**Setting the density of states near the Fermi level of Na (bcc) by varying the pressure**

We ask at which pressure the density of states near the Fermi level of Na (bcc) reaches 0.413 states/eV per atom, within 0.005 states/eV per atom. We answer this with PW91 calculations in VASP 6.6.1. Calculations are available only at 0, 2, 4 and 8 GPa.

At 0 GPa, the first calculation yields 0.459 states/eV per atom.

Starting from the end of the range gives a value that exceeds the target. All remaining settings lie on one side. The next choice is 2 GPa, giving 0.415 states/eV per atom. The target, 0.413 states/eV per atom, is thus met within the tolerance. In total the search took two runs.